Which share of Si replaced by Ge brings the density of Si4SnC5 (I-4m2) to 5.29 g/cm³, within 0.09 g/cm³, can be answered with PBE calculations in GPAW, and that is what was done here. The calculations can only be done at 0, 25, 62.5, 87.5 and 100 %, not at values in between.

At 0 %, the first result is 4.18 g/cm³.

The first run used the setting at the very end of the range, and its result was too low, so the search continued with the settings on the only side left, beginning with 25 %. It gave 4.67 g/cm³.

From a straight line through the last two runs, the target should be met at around 57 %. The closest setting is 62.5 %, and it gives 5.35 g/cm³.

The result is within the tolerance, which ends the search after three runs.